Search over share of Ti replaced by Hf for a set mean nearest-neighbour distance in ZrTi3O8 (C2/m)

This brief seeks the share of Ti replaced by Hf that brings the mean nearest-neighbour distance of ZrTi3O8 (C2/m) to 1.9791 Å within 0.0040 Å, using PBE in VASP. Runs can be performed only at 0, 33.3, 66.7 and 100 %.

The first run, at 33.3 %, gives 1.9872 Å. The value is too high. With only one run the direction is unknown, so a second run follows at 100 %, giving 2.0962 Å.

Since the step went the wrong way, 0 % is tried next. It gives 1.9768 Å. That is close enough to 1.9791 Å, and the search finishes here. By interpolation between the runs, the setting for exactly 1.9791 Å is about 7.4 %.